Among 12 crystals of space group C222, one with a maximum zone-centre phonon frequency without LO shift of 631.3 cm⁻¹ within 20.0 cm⁻¹ is searched for. Each candidate is calculated in turn with PET-MAD-S 1.6 using UPET. The candidates are listed with their known mean atomic mass.

| candidate | mean atomic mass (u) |
|---|---|
| Ti2TaGe6 | 79 |
| WMo2Si6 | 60 |
| Ge2BiSb3Te8 | 124 |
| Ca2YTaF12 | 36 |
| HfNb3Si8 | 57 |
| Zr2HfNbS8 | 59 |
| Ge2BiSb3Se8 | 97 |
| NbW2Si6 | 70 |
| W2MoSi6 | 70 |
| In8CuAu | 118 |
| Ba2YTaF12 | 48 |
| Ti2SiGe | 49 |

The choice is guided by a trend seen in earlier results for crystals of space group C222: as the mean atomic mass rises, the maximum zone-centre phonon frequency without LO shift mostly falls.

The first candidate is WMo2Si6, with a maximum zone-centre phonon frequency without LO shift of 417.1 cm⁻¹. Too low. A lower mean atomic mass is chosen next, that of Ca2YTaF12 (36 u), which yields 647.7 cm⁻¹. With two runs made in total, this crystal is identified as the one sought.